## Tuning the lattice parameter c of Nb2AsP (Cm) through the share of Nb replaced by Hf

Which share of Nb replaced by Hf puts the lattice parameter c of Nb2AsP (Cm) at 10.2289 Å, allowing 0.0060 Å either way? Runs with r2SCAN in VASP provide the answer. Runs were possible at a fixed set of values, namely 0, 5.56, 8.33 and 16.67 %.

We start at 5.56 %. The result is 10.2042 Å. That is too low. A single run does not show which way to go, so a second run follows at 8.33 %. It gives 10.2275 Å. This result is close enough to the target of 10.2289 Å. The search is over after two runs.